Using PBEsol in ABINIT, we look for the strain along [1-100] under uniaxial stress at which the transverse strain of ScAlN2 (R3m) equals 0.4 % to within 0.1 %. Only the settings -1.6, -0.8, +0.8 and +1.6 % can be computed, and the search is restricted to these values.

We start at +1.6 % and obtain -0.4 %. The result so far is too low, and a crystal that is stretched in one direction usually shrinks across it. On that basis the search continues with -0.8 %, which returns 0.2 %.

The last two points, joined by a straight line, suggest about -1.60 %. We take the nearest available setting, -1.6 %, which gives 0.5 %. Since this is within the tolerance, we stop here.